## K (bcc): volume per atom against pressure

At what pressure does the volume per atom of K (bcc) equal 47.0 Å³ to within 1.0 Å³? This is determined by PBE+D3(BJ) calculations in Quantum ESPRESSO. Calculations are available only at the following settings: 0, 1, 2 and 3 GPa.

The search begins at 0 GPa, where the value obtained is 69.0 Å³. Present result: too high. Relevant relation: pressure lowers the volume per atom. Next setting: 1 GPa. Result at 1 GPa: 57.9 Å³. Assuming a straight line through the last two results, the target lies near 2.0 GPa. The run is made at the closest available setting, 2 GPa, and gives 51.8 Å³. A straight line through the two most recent runs puts the target at roughly 2.8 GPa. The next run uses 3 GPa, the closest possible setting, and yields 47.7 Å³. With this result the target of 47.0 Å³ is reached within the tolerance, and the search stops.

The following table lists each run described above, in the order performed.

| pressure (GPa) | volume per atom (Å³) |
|---|---|
| 0 | 69.0 |
| 1 | 57.9 |
| 2 | 51.8 |
| 3 | 47.7 |